At what share of O replaced by N does the gap between filled and empty levels of SnSiO4 (Cmmm) come to 3.0 eV, to within 0.1 eV? I looked for it with r2SCAN, run in GPAW 26.7.0. The settings available to me are 0, 6.25, 12.5 and 25 %, and nothing in between.

Starting at 25 %, I got 1.8 eV. Since the first run already used a setting at the end of the range, there was nowhere to go but back. Its value had been too low. I moved to 6.25 %. That run gives 2.1 eV. The direction was right, the distance too short. The next run, at 0 %, gives 3.0 eV. This one is within the tolerance. The search is finished.